At what pressure does InN (wurtzite) reach an elastic constant C12 of 115 GPa, within 2 GPa? I worked it out with PBEsol calculations in VASP 6.6.1. I can only run the calculations at 0, 1.5, 3 and 6 GPa, so the answer has to come from one of those settings.

At 0 GPa the first calculation gives 106 GPa. A run at one limit of the range gave a value that is too low. The search can only move inward from there. Next comes 1.5 GPa, with a result of 114 GPa. That meets the target within the tolerance, after two runs.